The question is which strain along [100] under uniaxial stress brings the transverse strain of SnSiO4 (Cmmm) to -0.098 %, within 0.020 %. Calculations with PBE in VASP answer it. The available settings are limited to -1, -0.5, +0.5 and +1 %.

The first run, at +1 %, gives -0.201 %. Current result: too low. Because a crystal that is stretched in one direction usually shrinks across it, the search moves to +0.5 %. Result: -0.103 %. The target was -0.098 %. This result is within tolerance, and the search stops here.